Density of BiSbTeSe2 (R3m) and the biaxial strain in the (0001) plane required for a given value

This entry determines, by calculations with revPBE+D3 in GPAW, the biaxial strain in the (0001) plane that brings the density of BiSbTeSe2 (R3m) to 6.89 g/cm³ within 0.01 g/cm³. The settings open to calculation are restricted to -1.5, -0.75, 0, +0.75 and +1.5 %.

The first calculation, at 0 %, yields 6.93 g/cm³.

The search has so far produced a value that is too high. Because stretching a crystal usually lowers its density, it proceeds to +0.75 %, where the result is 6.89 g/cm³. The result meets the target within the tolerance, and the search stops here, after two runs.